Here the task is to find which pressure gives Sr2TiSnO6 (I4/m) a minimum direct gap of 2.914 eV, within 0.020 eV, and PBEsol calculations in GPAW 26.7.0 do the work. The starting point is a set of structures relaxed with PBE, a different method from the one behind these results. We're limited here, because the only settings available for a run are 0, 2, 4, 6 and 8 GPa.

Our opening run at 8 GPa yields 3.155 eV. The first run lay at the limit of the available settings, and its value is too high. Of the settings left, 4 GPa is taken next. The result is 3.001 eV.

A straight line through the last two runs reaches the target at about 1.7 GPa. The nearest setting we can use is 2 GPa, and it gives 2.918 eV. This lands close enough to 2.914 eV, so we are done after three runs.